A search among crystals of space group P3m1 for a wanted density

We seek, among 13 crystals of space group P3m1, a crystal with a density of 5.084 g/cm³. A deviation of 0.200 g/cm³ is accepted. Each candidate is calculated separately with LAK, using VASP. Each candidate is listed with its mean atomic mass, which is known beforehand.

| candidate | mean atomic mass (u) |
|---|---|
| Si2Ge3Pb | 80 |
| TaWC | 126 |
| Si2Pb | 88 |
| Cd2SeS | 84 |
| AlWCO | 60 |
| GaIn2AsP2 | 73 |
| MgCdS2 | 50 |
| SiGe2C | 46 |
| YAl2N3 | 31 |
| HfTi2SiC4 | 44 |
| Al2GaP3 | 36 |
| Si2Sn | 58 |
| AlInAs2 | 73 |

For crystals of space group P3m1, earlier results indicate that the mean atomic mass and the density tend to rise together. This informs which candidate to try.

The search starts with Si2Sn, which gives 3.790 g/cm³.

The value is too low. A higher mean atomic mass is called for, so AlInAs2 comes next (73 u). The result is 4.550 g/cm³.

A straight line through the last two results puts the target at a mean atomic mass of about 84 u. Of the remaining candidates, Cd2SeS comes nearest, at 84 u. It gives 4.901 g/cm³.

This is the crystal we were looking for.